At which biaxial strain in the (0001) plane does the band gap of SiO2 (P3_121) come to 6.41 eV, within 0.01 eV? This was determined from MS2 calculations in VASP. Within this study, runs can be made at -3, -2, -1 and 0 % and at no other setting.

A first calculation at -1 % results in 6.35 eV. The value falls short of the target, and with a single run the direction is unknown. At -3 %, a second calculation gives 6.47 eV.

A straight line through the last two runs reaches the target at about -2.0 %. The nearest available setting, -2 %, gives 6.41 eV. The result agrees with the target of 6.41 eV within the tolerance, so the search stopped here.

The runs described above are listed below in the order in which they were performed.

| strain (%) | band gap (eV) |
|---|---|
| -1 | 6.35 |
| -3 | 6.47 |
| -2 | 6.41 |